Among 12 crystals that contain nickel, we want the one that reaches a shear modulus of 21.6 GPa, within 2.0 GPa. We compute the shear modulus with SevenNet-0 in SevenNet, one crystal after another.

We know the volume per atom of every candidate from earlier calculations. The table shows them.

<table>
<tr><th>candidate</th><th>structure</th><th>volume per atom (Å³)</th></tr>
<tr><td>Ni3Ag2PdSn2</td><td>Pm</td><td>15.6</td></tr>
<tr><td>CoNi3Pt8</td><td>Pm-3m</td><td>15.9</td></tr>
<tr><td>CoNi2Pt</td><td>P2/m</td><td>12.3</td></tr>
<tr><td>InNi2AuBi</td><td>P3m1</td><td>18.9</td></tr>
<tr><td>NiPt3Si4</td><td>Cmc2_1</td><td>14.7</td></tr>
<tr><td>Ni4Pt4Si7Ge</td><td>Pm</td><td>14.0</td></tr>
<tr><td>Rb4Ni3Pd3S8</td><td>C2</td><td>24.8</td></tr>
<tr><td>Ni2PdPt</td><td>I4/mmm</td><td>13.3</td></tr>
<tr><td>NiIrRuSi6</td><td>I4mm</td><td>14.5</td></tr>
<tr><td>Co3Ni5Si3Ge5</td><td>Pm</td><td>12.9</td></tr>
<tr><td>Ga4Ni3</td><td>C2/m</td><td>14.5</td></tr>
<tr><td>MnGaNiRh</td><td>Pmmm</td><td>13.4</td></tr>
</table>

We lean on a trend from earlier results. In crystals that contain nickel, the ones with a larger volume per atom mostly show a lower shear modulus, and that tells us where to look.

We start with MnGaNiRh, and its shear modulus comes out at 38.6 GPa. Since we're above the target, we try CoNi3Pt8, with its larger volume per atom of 15.9 Å³. It gives 21.6 GPa. This crystal fits 21.6 GPa, and the search ends here after two runs.